# Finding a target effective electron mass among crystals of four elements

We calculate the effective electron mass of 12 crystals of four elements one by one with MS2 in VASP until one lands within 0.02 mₑ of 0.61 mₑ. The crystal structures come from an earlier relaxation with r2SCAN.

Earlier calculations supply the band gap for every candidate. The table collects these values.

| candidate | structure | band gap (eV) |
|---|---|---|
| ZrHf2GeO8 | C2/m | 2.695 |
| AlGa2In2P5 | C222 | 1.768 |
| YScInN3 | C2/m | 1.172 |
| Cs2Ba2Br3Cl3 | Pmm2 | 4.841 |
| LaTiNO2 | Pmma | 1.055 |
| CsSnBr2Cl | P4/mmm | 0.574 |
| LaZrNO2 | Pmma | 1.492 |
| Cs2Sn2Br3Cl3 | Pmm2 | 0.984 |
| YScGaN3 | C2/m | 0.930 |
| Li4SiGeS6 | P1 | 3.159 |
| YScAlN3 | C2/m | 0.602 |
| Mg5ZnCdSe7 | Imm2 | 0.584 |

Among crystals of four elements, those with a larger band gap mostly have a larger effective electron mass, according to earlier results. We use this to choose the next candidate.

The first calculation, for Mg5ZnCdSe7, returns an effective electron mass of 0.37 mₑ.

Too low. The next choice is AlGa2In2P5, with a larger band gap of 1.768 eV, and it returns 0.20 mₑ.

The result for AlGa2In2P5 moves away from the target, against the rule of thumb, so band gap is not the only factor. The search continues. To raise the value, we pick a crystal with a larger band gap, Li4SiGeS6 at 3.159 eV. It gives 1.28 mₑ.

The linear estimate from the last two results points to a band gap near 2.296 eV. We take ZrHf2GeO8 (2.695 eV), the nearest of those left, and get 0.62 mₑ.

This crystal fits the target of 0.61 mₑ, and the search stops here.